Searching crystals that contain germanium for a crystal of given effective electron mass

I looked for a crystal among 14 crystals that contain germanium whose effective electron mass is 1.056 mₑ to within 0.030 mₑ, computing one at a time with r2SCAN+rVV10 in VASP. Previous calculations provide the band gap for each candidate, listed below.

```
candidate,structure,band gap (eV)
Ga2Ge2O5,P-3m1,0.666
Ge4Se3S,P-1,1.075
Ge2BiSbS5,P3m1,0.654
GeSn3O4,P4mm,0.414
GePbC2,P-6m2,0.394
Ge3Te2Se,P3m1,0.566
Ge5Sn3Se8,P1,0.960
GeBi2Sb2Se7,P3m1,0.405
Si11Ge3,Imm2,0.628
GeSnS3,P2_1/c,1.642
HfGeO3,cubic perovskite,1.774
Ge2SeS,Amm2,0.537
GeSnTeSe,Pmc2_1,0.559
Ge3SnTeSe3,Pm,0.738
```

Earlier results for crystals that contain germanium show that a larger band gap mostly goes with a larger effective electron mass, which guides the choice here.

First candidate Ge3SnTeSe3, result 0.494 mₑ. Fell short. Next, GeSnS3, whose band gap is larger at 1.642 eV, gives 1.045 mₑ. That is the one, so no further candidates need to be checked.